Target: a lattice parameter a of 5.49 Å for Al2O3 (R-3c), within 0.05 Å. The setting varied is share of Al replaced by Y, and each run uses PBEsol in the unnamed plane-wave code. Only the following settings can be calculated: 0, 25, 50, 75 and 100 %.

First run: 5.02 Å at 25 %. This lies below the target, and one point gives no direction. A second run at 75 % returns 5.52 Å. The result is close enough to the target, and no further runs are needed.